**The pressure at which La2BeSb2Te (P-6m2) reaches a given minimum direct gap**

The runs below search for the pressure that gives La2BeSb2Te (P-6m2) a minimum direct gap of 1.409 eV, allowing 0.020 eV either way. They were done with HSE06@PBE in GPAW 26.7.0. The calculations use structures that had first been relaxed with r2SCAN. Calculations exist at 0, 1.5, 3 and 6 GPa. Settings in between were not run.

The search starts at 0 GPa, where the result is 1.667 eV. The search started at one end of the available settings. That first value is too high, so the remaining candidates all lie on one side, and 3 GPa comes next. Its result is 1.418 eV. The result is within the tolerance, so the search stops here.